Problem: at which share of Sn replaced by Pb does the lattice parameter a of Si3Ge8Sn3 (Cm) reach 13.9127 Å, within 0.0090 Å? I answer this with PET-OMat-S calculations in UPET. For the calculations, I am limited to 0, 33.3, 66.7 and 100 %.

The first run, at 100 %, gives 13.9487 Å.

Starting from the extreme setting gave a value that is too high, so I move inward to 66.7 %. The result is 13.9139 Å. I am now within the tolerance of the target and stop after two runs.